## Which biaxial strain in the (001) plane gives the wanted mean nearest-neighbour distance for TiSnPb2O6 (P4mm)

To find the biaxial strain in the (001) plane that gives TiSnPb2O6 (P4mm) a mean nearest-neighbour distance of 2.058 Å (within 0.001 Å), I ran the unnamed code with PBEsol at several settings. We can only run it at -2, -1, 0, +1 and +2 %.

The starting point was -1 %, which gave 2.040 Å. The value is too low. From physics, stretching a crystal usually moves its atoms apart. So the next run uses 0 %. The result is 2.047 Å. A linear estimate from the last two runs puts the target near +1.6 %. I used +2 %, the closest setting available. The result was 2.057 Å. This lies within the tolerance of the target. The search took three runs.